# Searching crystals of space group P-4m2 for a target refractive index

Which of 10 crystals of space group P-4m2 has a refractive index of 2.702, within 0.030? The refractive index is calculated with PBEsol in VASP, one candidate at a time. The following table collects the band gap of the candidates from earlier calculations.

\begin{tabular}{lr}
\hline
candidate & band gap (eV) \\
\hline
Mg4Te3Se & 2.10 \\
ZrSO & 1.35 \\
SiSnC2 & 1.05 \\
Be4Te3Se & 1.73 \\
YNbO4 & 1.65 \\
ZrHfSn2O8 & 3.21 \\
Ca4Te3Se & 2.29 \\
Lu2TaNbSi4O16 & 2.84 \\
Na2MgSe2 & 2.23 \\
ZnPbS2 & 0.58 \\
\hline
\end{tabular}

Within crystals of space group P-4m2, the refractive index has mostly been lower where the band gap is larger, according to earlier results. This rule, limited to crystals of space group P-4m2, steers the choice of candidates.

We begin with YNbO4. Its refractive index comes out as 2.587. That is too low, so the next candidate has a smaller band gap: ZrSO, with 1.35 eV. It gives 2.709. With this result the search is complete, and this is the crystal that was looked for.